Screening crystals of space group P4/mmm by net spin moment per atom

We screen 10 crystals of space group P4/mmm for a net spin moment per atom of 0.36 μB, with a tolerance of 0.08 μB. Each calculation uses RPBE in Quantum ESPRESSO and treats a single candidate. Before computing these properties, we relaxed each structure with PBE. The table gives the density of states near the Fermi level of the candidates, taken from earlier calculations.

| candidate | DOS within 0.2 eV of the Fermi level (states/eV per atom) |
|---|---|
| Fe3Co2Pt | 0.673 |
| LaVSO2 | 0.544 |
| MnFe3Co2 | 0.777 |
| Mn2ZnAg | 0.870 |
| Ba2NbRuO6 | 0.253 |
| Fe3Co2Pd | 0.642 |
| Fe3Co2Ni | 0.852 |
| TiNbPb2O6 | 0.252 |
| Mn2ZnPd | 0.579 |
| Mn2ZnCu | 0.896 |

The choice of candidates follows a trend in earlier results for crystals of space group P4/mmm. There, a higher density of states near the Fermi level mostly comes with a larger net spin moment per atom.

We compute Fe3Co2Pt first and obtain 2.05 μB.

This exceeds the target. The next candidate has a lower density of states near the Fermi level. We choose Ba2NbRuO6, with 0.253 states/eV per atom, which yields 0.13 μB.

Since the value is below the target, we try LaVSO2, with a higher density of states near the Fermi level of 0.544 states/eV per atom. This gives 0.33 μB.

It matches 0.36 μB within the tolerance. The search ends after three runs.